The surface energy of films that contain gallium: a targeted search

The question addressed here is which of 12 films that contain gallium reaches a surface energy of 1.52 J/m², allowing a deviation of 0.06 J/m². Candidates were calculated singly with r2SCAN+D3(BJ)-ATM in the unnamed code.

The following table lists the mean nearest-neighbour distance of each candidate, taken from earlier calculations.

| candidate | crystal structure | film | mean nearest-neighbour distance (Å) |
|---|---|---|---|
| Al2GaInN4(100) | I-4 | 9.1 Å | 1.869 |
| SrAlGaSe4(100) | P4/nbm | 15.3 Å | 2.514 |
| AlGa3As2P2(010) | Cm | 7.9 Å | 2.355 |
| AlGa4InN6(010) | Cm | 9.8 Å | 1.898 |
| ThGaSi(100) | I-4m2 | 8.3 Å | 2.637 |
| AlGaCu2O4(11-20) | P-3m1 | 7.4 Å | 1.837 |
| AlGaInP3(11-20) | P3m1 | 7.9 Å | 2.360 |
| AlGaIn4As6(010) | Cm | 18.9 Å | 2.514 |
| GaCuS2(100) | Pmn2_1 | 3.8 Å | 2.193 |
| Ga2InAs3(100) | Imm2 | 10.2 Å | 2.465 |
| Ga2SbAs(11-20) | P3m1 | 8.4 Å | 2.474 |
| GaCuO2(10-10) | P6_3/mmc | 13.1 Å | 1.872 |

In earlier results for films that contain gallium, crystals with a larger mean nearest-neighbour distance have mostly shown a lower surface energy. This observation is used to choose among the candidates.

A first calculation on Ga2SbAs(11-20) yields 0.58 J/m².

To raise the result, a candidate with a smaller mean nearest-neighbour distance is needed. GaCuS2(100), at 2.193 Å, gives 0.46 J/m².

Against the rule of thumb, GaCuS2(100) takes the result further from the target. This indicates that the mean nearest-neighbour distance does not account for everything, and the search is continued. The next candidate is AlGaCu2O4(11-20), selected for its smaller mean nearest-neighbour distance of 1.837 Å, since the previous value was too low. Its result is 1.50 J/m².

Since the value is within the tolerance, this crystal is identified as the one sought, and no further candidates need to be examined.